# Finding the biaxial strain in the (010) plane at which ZrHfSe4 (Pc) reaches a target density

The density of ZrHfSe4 (Pc) depends on the biaxial strain in the (010) plane. Runs with PBE in GPAW 26.7.0 are used to find where it comes to 7.038 g/cm³, within 0.020 g/cm³. Runs can only be done at -2, -1, 0, +1 and +2 %. Nothing in between is available.

We start at 0 % and obtain 6.954 g/cm³. We know that stretching a crystal usually lowers its density. With the value so far too low, the next setting to try is -1 %. It gives 7.048 g/cm³. This meets the tolerance, which ends the search after two runs.